### Search for a target electron affinity among films with (10-10) faces

Among 12 films with (10-10) faces, a crystal with an electron affinity of 3.579 eV, within 0.060 eV, is sought. Candidates are calculated one after another with r2SCAN, using GPAW. The geometries were not optimized with the present method. They had been relaxed with PBE in advance. The following table gives, for each candidate, the band gap taken from earlier calculations.

```json
[
  {"candidate": "ZnS(10-10)", "crystal structure": "wurtzite", "film": "13.3 Å", "band gap (eV)": 2.684},
  {"candidate": "CuCl(10-10)", "crystal structure": "wurtzite", "film": "16.6 Å", "band gap (eV)": 1.181},
  {"candidate": "GaP(10-10)", "crystal structure": "wurtzite", "film": "6.7 Å", "band gap (eV)": 1.831},
  {"candidate": "Si(10-10)", "crystal structure": "R-3", "film": "3.4 Å, H-capped", "band gap (eV)": 2.972},
  {"candidate": "HgS(10-10)", "crystal structure": "wurtzite", "film": "3.7 Å", "band gap (eV)": 1.183},
  {"candidate": "AlGa2In3As3P3(10-10)", "crystal structure": "P31m", "film": "18.5 Å", "band gap (eV)": 1.070},
  {"candidate": "AlGa5N6(10-10)", "crystal structure": "P31m", "film": "9.6 Å", "band gap (eV)": 2.384},
  {"candidate": "CdTe(10-10)", "crystal structure": "wurtzite", "film": "16.2 Å", "band gap (eV)": 1.466},
  {"candidate": "GaN(10-10)", "crystal structure": "wurtzite", "film": "13.9 Å", "band gap (eV)": 1.935},
  {"candidate": "SiGe(10-10)", "crystal structure": "wurtzite", "film": "10.3 Å, H-capped", "band gap (eV)": 1.068},
  {"candidate": "SiC(10-10)", "crystal structure": "wurtzite", "film": "13.4 Å, H-capped", "band gap (eV)": 3.035},
  {"candidate": "CsInI2(10-10)", "crystal structure": "P-3m1", "film": "17.9 Å", "band gap (eV)": 2.800}
]
```

Earlier results for films with (10-10) faces show that those with a larger band gap mostly have a smaller electron affinity. This guides the choice of candidates.

The search starts with HgS(10-10), for which the calculation gives 4.477 eV. This is above the target, so a crystal with a larger band gap is taken next. The choice is GaN(10-10), whose band gap is 1.935 eV, and it gives 4.020 eV. A straight line through the last two results puts the target at a band gap of about 2.661 eV. Of the remaining candidates, ZnS(10-10) comes closest (2.684 eV), and it gives 3.603 eV. This satisfies the tolerance, so the crystal is the one sought. The search required three runs in total.